The aim is to find, among 9 films that contain sulfur, one with an ionisation energy of 5.044 eV (tolerance 0.050 eV). Candidates are calculated one by one using PBEsol in VASP 6.6.1. Previous calculations supply the band gap of each candidate, shown in the table that follows.

| candidate | crystal structure | film | band gap (eV) |
|---|---|---|---|
| Cd5TeS4(11-20) | R3m | 4.2 Å | 2.1 |
| LiScS2(11-20) | P-6m2 | 17.4 Å | 1.2 |
| Zn3SeS2(100) | Imm2 | 7.7 Å | 2.3 |
| Cu2SiSeS2(010) | Imm2 | 11.0 Å | 0.4 |
| CaCdS2O8(010) | Amm2 | 10.4 Å | 3.6 |
| Li2Ga2TeS3(11-20) | – | 8 Å, Te at the surface | 1.7 |
| Li2GePbS4(100) | I-42m | 13.0 Å | 2.0 |
| Zn3Se2S(10-10) | – | 10 Å, S at the surface | 1.8 |
| ZnCdSeS(010) | Pmc2_1 | 14.1 Å | 1.4 |

Earlier work on films that contain sulfur suggests that their band gaps and ionisation energies mostly rise together, a larger band gap going with a higher ionisation energy. That guided the selection here.

Li2Ga2TeS3(11-20) is calculated first and gives 5.783 eV. With the result too high, the next choice is ZnCdSeS(010), which has a smaller band gap (1.4 eV). The calculation gives 5.654 eV. To bring the value down, a candidate with a smaller band gap is needed. Cu2SiSeS2(010), whose band gap is 0.4 eV, gives 4.570 eV. To bring the value up, a candidate with a larger band gap is needed. LiScS2(11-20), whose band gap is 1.2 eV, gives 5.032 eV. The result lies within the tolerance, which makes this the crystal being looked for.